## Locating a target elastic constant C12 among crystals of space group P3m1

We want to find, among 12 crystals of space group P3m1, one whose elastic constant C12 is 32 GPa to within 3 GPa. Each candidate is calculated in turn with rVV10 in the unnamed code.

The following table gives the volume per atom of the candidates, as found in earlier calculations.

| candidate | volume per atom (Å³) |
|---|---|
| Sn3I5Br | 40.379 |
| Mo2Te3Se | 25.181 |
| Ga3InS4 | 23.485 |
| Bi5PTe3Se3 | 31.791 |
| PtSO | 14.814 |
| ZnGe2SnO5 | 15.067 |
| W3MoSe2S6 | 19.250 |
| VW3Se2S6 | 19.115 |
| HfZnGe2O5 | 15.218 |
| ZrSnSeS3 | 24.259 |
| Pb3I5Br | 41.743 |
| Ge3I5Br | 35.516 |

The choice is guided by a trend seen in earlier results for crystals of space group P3m1: a larger volume per atom mostly comes with a lower elastic constant C12.

The search opens with Ge3I5Br, whose elastic constant C12 is 14 GPa. This is too low, so we turn to a crystal with a smaller volume per atom: Bi5PTe3Se3, with 31.791 Å³. It gives 24 GPa. The value lies below the target, so the next candidate should have a smaller volume per atom. We choose Mo2Te3Se (25.181 Å³) and obtain 33 GPa. This crystal is the one we were looking for, found after three runs.